The question was at which biaxial strain in the (110) plane the strain normal to the plane of Sn (diamond) came to 0.29 %, within 0.06 %. This was answered by mBEEF calculations in VASP 6.6.1. Settings available for the runs: -1, -0.5, +0.5 and +1 %. Nothing in between could be run.

A first calculation at -1 % gave 0.57 %. Result too high. Because a crystal that is stretched in a plane usually gets thinner across it, the search moved to -0.5 %, which returned 0.30 %. That met the target within the tolerance. The search was closed after two runs.